Our goal is a crystal with a minimum direct gap of 4.501 eV, allowing 0.100 eV either way. There are 10 crystals of four elements to choose from, and each calculation, done with PBE in CP2K, covers one of them.

Here is the formation energy of each candidate, taken from earlier calculations.

```
candidate            formation energy (eV/atom)
AlBPN (Pmc2_1)                          -0.5905
Pb6Te2SeS3 (C2/m)                       -0.5359
SrAl2SnO6 (Imm2)                        -2.4428
NbAlSn2O6 (P4/mmm)                      -1.9957
ScAl4GaN6 (Cm)                          -1.2564
LaLuAl2O6 (Imm2)                        -3.2155
Ba2Zr3PbO9 (P4/mmm)                     -3.0125
NaLaZr2O6 (Imm2)                        -3.1689
Li4VInO6 (Cm)                           -2.0539
AlGa2AsP2 (I-4m2)                       -0.4825
```

For crystals of four elements, earlier results show the formation energy and the minimum direct gap mostly moving in opposite directions, so a higher formation energy suggests a smaller minimum direct gap. That guides our choice.

1. As a first try we take NbAlSn2O6. The calculated minimum direct gap is 0.544 eV.
2. Being below the target, the result points to a lower formation energy. For LaLuAl2O6 (formation energy -3.2155 eV/atom), the calculation gave 4.529 eV.

This crystal meets the target, and we have found it after two runs.